Search for the biaxial strain in the (001) plane that gives YPbPS (P4/mmm) the wanted volume per atom

At which biaxial strain in the (001) plane does the volume per atom of YPbPS (P4/mmm) reach 23.0 Å³, within 0.1 Å³? This was determined with PBE calculations in Quantum ESPRESSO 7.5. At -4.5, -3, -1.5 and 0 %, and at no other setting, runs could be performed.

At 0 %, the initial value is 24.6 Å³. It is known that stretching a crystal usually gives it more volume. With the current value too high, -1.5 % is chosen next and yields 24.0 Å³.

The linear estimate based on the last two runs is about -4.0 %. Running at the nearest available setting, -4.5 %, yields 22.8 Å³. The target lies between the results at -4.5 % and -1.5 %, so the next run is at -3 %, between the two, and gives 23.4 Å³. For the neighbouring settings -4.5 % and -3 %, the results lie on either side of 23.0 Å³, yet neither is close enough. The search therefore ends without a match. The nearest result, 22.8 Å³, belongs to -4.5 %, and a linear estimate puts the target at about -4.0 %.